The search concerns HfB2 (P6/mmm): which biaxial strain in the (0001) plane gives a maximum zone-centre phonon frequency without LO shift of 789.7 cm⁻¹, within 4.0 cm⁻¹? It is carried out with PBEsol in Quantum ESPRESSO. Only the settings 0, +0.8, +1.6 and +2.4 % can be used for runs.

First, +1.6 % is tried, giving 757.2 cm⁻¹.

This lies below the target. For a second point, the run at +2.4 % gives 731.5 cm⁻¹.

A straight line through the two latest results meets the target at about +0.59 %. The setting +0.8 % is taken as nearest and gives 789.0 cm⁻¹.

The target is reached within the tolerance, and the search is stopped.